Which of 9 crystals that contain indium has a volume per atom of 11.235 Å³, within 0.700 Å³? The volume per atom is calculated with vdW-DF-C09 in SIESTA 5.4.2, one candidate at a time.

Each candidate with its known mean atomic mass:

```
candidate	structure	mean atomic mass (u)
InP	wurtzite	73
Ga2InSb3	R3	103
InBSbN	Pmm2	65
InCuTe2	I-42d	108
GaIn4N5	I-4	60
InPd7	Fm-3m	107
InAg7	Fm-3m	109
VInO4	Cmmm	38
InPN2	P3m1	43
```

In earlier results for crystals that contain indium, those whose mean atomic mass is higher mostly have a larger volume per atom. The selection follows this rule, restricted to crystals that contain indium.

Starting with InAg7, the calculated volume per atom is 17.223 Å³. The result exceeds the target. Next is InP, whose mean atomic mass is lower at 73 u, and it gives 26.041 Å³. InP goes against the expected trend and lands further from the target. The mean atomic mass alone does not decide, and the search goes on. The next candidate, VInO4, has a lower mean atomic mass of 38 u and gives 11.387 Å³. This crystal is the one that was looked for. No further candidates are checked.